Using PET-MAD-S 1.6 in UPET 0.3.1, we calculate the Young's modulus of 15 crystals that contain tantalum one by one until a value of 232.28 GPa, within 10.00 GPa, is found. Earlier calculations give the formation energy for every candidate, as listed in the following table.

```
candidate	formation energy (eV/atom)
TaNb2Ru9 (P4/mmm)	-0.16
Ta2NbN3 (P-6m2)	-1.36
Ti2Ta (P3m1)	0.07
Ta2N (P-31m)	-1.05
TiTaW6 (Pmmm)	-0.08
HfTaW2Mo2 (Imm2)	-0.09
Ta2Nb2AsP3 (C2)	-0.97
TaNb5Bi6 (Cm)	0.24
Ta5NbN6 (Cm)	-1.30
Ti2Ta2CN3 (Pmm2)	-1.43
TaNbW2Si6Ge2 (Pc)	-0.27
TaWMo4P6 (Pmm2)	-0.68
TiTaNbC3 (P3m1)	-0.86
TaNb7N8 (Fmm2)	-1.37
TaAlRu2 (P4/mmm)	-0.74
```

Among crystals that contain tantalum, a higher formation energy mostly goes with a lower Young's modulus, according to earlier results. The search uses this trend.

The first candidate is TaAlRu2, with a calculated Young's modulus of 300.12 GPa.

Since the result exceeds the target, the next candidate has a higher formation energy. This is TaNbW2Si6Ge2 (−0.27 eV/atom), which gives 341.79 GPa.

The result for TaNbW2Si6Ge2 does not follow the expected trend and moves away from the target. The formation energy is therefore not the sole influence, and further candidates are calculated. To lower the result, we select Ti2Ta, with a higher formation energy of 0.07 eV/atom. Its value is 103.92 GPa.

From the last two results, a linear estimate suggests a formation energy of about −0.11 eV/atom. Among the remaining crystals, HfTaW2Mo2 (−0.09 eV/atom) is closest, and its value is 207.06 GPa.

A straight line through the last two results puts the target at a formation energy of about −0.13 eV/atom. Of the remaining candidates, TaNb2Ru9 comes nearest (−0.16 eV/atom), and it gives 231.24 GPa.

It is the crystal that was looked for, and the search ends here.